The question is which strain along [001] under uniaxial stress brings the mean nearest-neighbour distance of FeNi4Pd2Pt (P4mm) to 2.5479 Å within 0.0005 Å. It is answered by runs with PBE in VASP. Results can be obtained at 0, +0.75, +1.5 and +2.25 % only.

The search begins at 0 %, which gives 2.5429 Å. So far the value is too low. It is known that stretching a crystal usually moves its atoms apart. This points to +1.5 % as the next setting. The result is 2.5507 Å. A straight line through the last two runs reaches the target near +0.96 %. The nearest available setting is +0.75 %, which gives 2.5482 Å. This meets the target of 2.5479 Å. The search took three runs.